# Finding the pressure that gives TiNb (R-3m) a chosen density of states near the Fermi level

The density of states near the Fermi level of TiNb (R-3m) should come to 1.580 states/eV per atom, within 0.005 states/eV per atom. The question is which pressure achieves this. Runs with PBE in VASP are used to find out. Settings are fixed in advance. They are 0, 2.5, 5 and 10 GPa, and runs are possible at these only.

At 0 GPa, the first calculation gives 1.634 states/eV per atom.

Run one sat at the edge of the available settings. It came out too high. The remaining candidates all lie on one side. Next is 2.5 GPa. Its value is 1.606 states/eV per atom.

A straight line through the last two runs reaches the target at about 4.8 GPa. The nearest available setting is 5 GPa. It gives 1.581 states/eV per atom.

That is close enough to 1.580 states/eV per atom. No further runs are needed.

The following table gathers every run from the text. Each appears in the order it was made.

```
pressure (GPa)	DOS within 0.2 eV of the Fermi level (states/eV per atom)
0	1.634
2.5	1.606
5	1.581
```